This section asks one question. What biaxial strain in the (001) plane gives LiNbO3 (C2/m) a mean nearest-neighbour distance of 1.9653 Å, within 0.0006 Å? Runs with PBE in Quantum ESPRESSO settle it. We can compute results at -1, 0, +1 and +2 %, and at no other setting.

At 0 %, the first run yields 1.9730 Å.

This value is too high. With only one run, the direction is open. A second run at +2 % gives 1.9650 Å.

This matches the target within the tolerance, so the search ends after two runs.